Question: what biaxial strain in the plane normal to [111] gives CsPbCl3 (cubic perovskite) an energy above the undeformed crystal of 0.3 meV/atom, within 0.1 meV/atom? The runs below use LDA as implemented in the unnamed plane-wave code. The settings I can compute are limited to +0.5, +1, +1.5, +2 and +2.5 %.

At +0.5 %, the result is 0.1 meV/atom.

My current result is too low, and the energy rises as the crystal is deformed further. I therefore chose +1 % and obtained 0.4 meV/atom.

The value is close enough to 0.3 meV/atom, so I end the search after two runs.